# Selecting from crystals that contain sulfur a crystal with a required band gap

Out of 13 crystals that contain sulfur, I looked for one with a band gap of 1.345 eV, within 0.100 eV. Each candidate was calculated in turn using mBJ in VASP 6.6.1. All structures had first been relaxed with r2SCAN, and these relaxed structures were then used for the calculations.

The table below gives the mean atomic mass of every candidate, which was known beforehand.

\begin{tabular}{lr}
\hline
candidate & mean atomic mass (u) \\
\hline
Mg4Ga2Ag2Se7S (Pm) & 64.83 \\
Mg2SeS (R3m) & 39.91 \\
Pb4Te2SeS (Pm) & 149.38 \\
NaBiS2 (I4\_1/amd) & 74.02 \\
Na3SbSeS3 (R3m) & 45.74 \\
InCdAsS (R3m) & 83.55 \\
LuVS4 (I4\_1/amd) & 59.03 \\
ZnAu2SiS4 (I-42m) & 76.96 \\
MgPbS2 (P3m1) & 73.91 \\
La2ScAlS6 (P4/mmm) & 54.21 \\
ZnCd4SeS4 (Cm) & 72.22 \\
ZnS (wurtzite) & 48.72 \\
Na2BeSnS4 (I-4) & 37.74 \\
\hline
\end{tabular}

Previous results indicate that, for crystals that contain sulfur, those with a higher mean atomic mass tend to have a smaller band gap. I used this to select the candidates. First, Na3SbSeS3 was calculated, and the result is 2.647 eV. Since the result is too high, I moved to ZnAu2SiS4, whose mean atomic mass is higher at 76.96 u, and this gives 1.313 eV. This is close enough to 1.345 eV to meet the tolerance, so this crystal is the one that was wanted.